### Finding the right biaxial strain in the (111) plane for the band gap of LuNiSb (half-Heusler)

The goal is to find the biaxial strain in the (111) plane at which the band gap of LuNiSb (half-Heusler) comes to 0.829 eV, give or take 0.010 eV. The tool for this is PBE0, run in VASP. These calculations start from structures relaxed with PBEsol. Runs were possible at a fixed set of values, namely 0, +1.2, +2.4 and +3.6 %.

The first run, at +1.2 %, gives 0.941 eV. So far the value is too high. To learn which way to move, we also run at +2.4 %. That gives 0.833 eV. It lies within the tolerance of the target. No further run is needed.